# Tuning the mean nearest-neighbour distance of Al6SbAs3P2 (Cm) by share of Al replaced by In

For Al6SbAs3P2 (Cm), the question was at which share of Al replaced by In its mean nearest-neighbour distance would equal 2.4420 Å, to within 0.0070 Å. Runs with PBE in the unnamed code were made to answer it. Only the settings 0, 16.7, 66.7, 83.3 and 100 % were available for the runs.

A first run was made at 16.7 % and gave 2.4614 Å. Too high a value had been obtained, and with only one run the direction was unclear. At 0 %, the second run gave 2.4451 Å. Since this fell within the tolerance, the search stopped after two runs.